Determination of the biaxial strain in the (100) plane at which WP2 (Cmc2_1) attains a specified volume per atom

Calculations with PBEsol, carried out in the unnamed plane-wave code, were used to determine the biaxial strain in the (100) plane at which the volume per atom of WP2 (Cmc2_1) equals 14.66 Å³ within 0.04 Å³. The search is restricted to the computed settings, namely -2, -1, 0, +1 and +2 %.

Starting at 0 %, the value obtained is 14.47 Å³.

As stretching a crystal usually gives it more volume, and the value obtained so far was too low, the search continued with +1 %. The result was 14.67 Å³.

The target is reached at +1 %, where the result is 14.67 Å³, after two runs.